The question is at which biaxial strain in the (010) plane the mean nearest-neighbour distance of TaCo3Ir3Mo (Amm2) reaches 2.568 Å, within 0.002 Å. Calculations with PBEsol in VASP 6.6.1 answer it. The set of accessible settings is limited to -1.5, -0.75, 0, +0.75 and +1.5 %.

At 0 %, the first run gives 2.559 Å. The current value is too low. It is known that stretching a crystal usually moves its atoms apart. The next setting is chosen on that basis. The run uses +1.5 %. It gives 2.576 Å.

Drawing a straight line through the last two runs puts the target at about +0.79 %. The run is made at +0.75 %, as close as possible. It gives 2.568 Å. The tolerance is met. The search concludes with three runs in total.